Among 12 crystals of space group P-6m2 we look for a crystal whose volume per atom is 26.403 Å³ to within 0.500 Å³. Each candidate is calculated separately with rev-vdW-DF2, using VASP 6.6.1. The following table gives the known mean atomic mass of every candidate.

| candidate | mean atomic mass (u) |
|---|---|
| Ga2SeS | 62.6 |
| ZrMoTe2S2 | 84.4 |
| VFeBr2N2 | 49.1 |
| In2SeS | 85.2 |
| BePbS2 | 70.1 |
| TiMoTe4 | 109.0 |
| AlGa2BN4 | 29.2 |
| TiWSe2S2 | 75.6 |
| Al2SeS | 41.2 |
| TaReS4 | 82.6 |
| Mo2P3 | 57.0 |
| GaB5As3N3 | 32.5 |

The choice is guided by a trend seen in earlier results for crystals of space group P-6m2: where the mean atomic mass is higher, the volume per atom is mostly larger.

First, Al2SeS is calculated, with a volume per atom of 23.448 Å³.

The last value is too low. Choosing a higher mean atomic mass leads to Mo2P3, with a mean atomic mass of 57.0 u, which gives 15.567 Å³.

The result for Mo2P3 departs from the expected trend and takes the value away from the target, so the mean atomic mass cannot be all that matters. The search continues. Since the value falls short of the target, we turn to a crystal with a higher mean atomic mass, TiMoTe4 (109.0 u). Its result is 26.101 Å³.

This matches the target of 26.403 Å³ within the tolerance. The crystal sought has been found.